The aim is the biaxial strain in its plane at which the band gap of ZrHf2S6 (single layer) comes to 1.229 eV, within 0.030 eV. The runs use PBE in FLEUR MaX-R8.1. The geometries used here were relaxed with PBEsol in an earlier step. The accessible settings are limited to -2, -1, 0, +1 and +2 %.

Starting at 0 %, the value is 1.121 eV. The value lies below the target. With one point the direction is unknown, so a second run follows at -2 %, giving 0.852 eV.

The linear estimate from the last two runs is about +0.8 %. The closest setting available is +1 %, which gives 1.243 eV. This is within the tolerance, so the search ends.